We search 12 crystals that contain gallium for a band gap of 1.162 eV, within 0.100 eV, running PBEsol+D3(BJ) in GPAW 26.7.0 on a single candidate at each step. The crystal structures come from a prior relaxation with r2SCAN. The following table gives the mean atomic mass of the candidates, known before the search.

| candidate | mean atomic mass (u) |
|---|---|
| GaIn3P4 (P-43m) | 67 |
| GaIn3Te4 (Pmmm) | 116 |
| Zn3Ga3SbAs2S3 (Cm) | 64 |
| GaAl3N4 (Cc) | 26 |
| Ga2AsN (P3m1) | 57 |
| MgZnGa4O8 (F-43m) | 35 |
| AlGa2In2P5 (Imm2) | 55 |
| Al2Ga6AsP7 (P3m1) | 48 |
| AlGa2InSb4 (Amm2) | 96 |
| ZnGa2In2CdO8 (Pm) | 48 |
| Al2GaB3Sb6 (P3m1) | 74 |
| SrGaGe (P-6m2) | 77 |

The search draws on earlier results for crystals that contain gallium, which show that a higher mean atomic mass mostly comes with a smaller band gap.

The first candidate is Ga2AsN, with a band gap of 0.000 eV.

Since the value is too low, the next choice is GaAl3N4, with a lower mean atomic mass of 26 u. The calculation returns 3.195 eV.

Since the value is too high, the next choice is AlGa2In2P5, with a higher mean atomic mass of 55 u. The calculation returns 1.191 eV.

That identifies the crystal in question, which ends the search after three runs.